Using LDA in FLEUR, we search for the biaxial strain in the (0001) plane at which the effective hole mass of SnS2 (CdI2 type) equals 0.465 mₑ, give or take 0.050 mₑ. The crystal structures had been relaxed beforehand with a different method, PBE+D3(BJ). Calculations are available only at -0.8, 0, +0.8 and +1.6 %, so the answer has to be one of these settings.

At 0 %, the starting point, the result is 0.627 mₑ. Too high so far. Since one run alone does not show which way to go, a second one follows at +0.8 %, yielding 0.599 mₑ. The step helped but was too small, so we continue to +1.6 % and find 0.368 mₑ. The target of 0.465 mₑ lies between the results for +0.8 % and +1.6 %, which are neighbouring settings, but neither result is within the tolerance. The closer of the two is +1.6 %, at 0.368 mₑ. A straight line between them would reach the target at about +1.26 %.